Calculations with LDA in GPAW serve to establish the biaxial strain in the (110) plane at which WSi2 (I4/mmm) attains a volume per atom of 13.053 Å³, within 0.020 Å³. The available runs are restricted to the settings -0.5, 0, +0.5 and +1 %.

Starting at +1 %, the calculation returns 13.389 Å³. It is known that stretching a crystal usually gives it more volume. With the present value too high, the appropriate next setting is 0 %, and it gives 13.171 Å³.

The last two results, joined by a straight line, reach the target at roughly −0.54 %. At −0.5 %, the nearest available setting, the result is 13.063 Å³. The result agrees with the target of 13.053 Å³ within the tolerance, so no further run is needed.